Calculations with PET-MAD-S 1.6 in UPET are used to find the biaxial strain in the (11-20) plane at which the mean nearest-neighbour distance of ScAl2InN4 (P3m1) comes to 1.9365 Å, allowing a deviation of 0.0010 Å. The available settings are restricted to -2.25, -1.5, -0.75 and 0 %, and no intermediate values can be computed.

The initial run is made at -2.25 %. It gives 1.9234 Å. The value obtained so far is too low. Since stretching a crystal usually moves its atoms apart, the next run is made at -0.75 %, which gives 1.9365 Å. It agrees with the target of 1.9365 Å within the tolerance, which concludes the search.